# Crystals of three elements: identification of a crystal with a specified minimum direct gap

One candidate at a time, r2SCAN+D3(BJ)-ATM+SOC calculations in the unnamed plane-wave code are used to find which of 13 crystals of three elements reaches a minimum direct gap of 0.4 eV, to within 0.1 eV. The mean nearest-neighbour distance of each candidate, taken from earlier calculations, is listed below.

| candidate | mean nearest-neighbour distance (Å) |
|---|---|
| KLiO (I4/mmm) | 2.08 |
| MgHgTe2 (R3m) | 2.80 |
| NaTaO3 (cubic perovskite) | 2.13 |
| GaTlS2 (P-6m2) | 2.47 |
| Zn5CdTe6 (P31m) | 2.65 |
| KCuO (I4/mmm) | 2.10 |
| LaCuO2 (R-3m) | 1.95 |
| LaAlO3 (cubic perovskite) | 2.05 |
| Hf2GeN4 (I-42d) | 1.91 |
| MoTeS (P6_3mc) | 2.52 |
| KAgO (I4/mmm) | 2.25 |
| LuVO4 (I4_1/amd) | 1.79 |
| Al2GaSb3 (P3m1) | 2.65 |

In earlier results for crystals of three elements, the minimum direct gap is mostly smaller where the mean nearest-neighbour distance is larger. This was taken as a guide for the search among crystals of three elements.

Starting with Al2GaSb3, a minimum direct gap of 0.7 eV is obtained. To bring the value down, MgHgTe2 is calculated (mean nearest-neighbour distance 2.80 Å, larger): 0.4 eV. With this result the search ends, since this crystal is the one being looked for.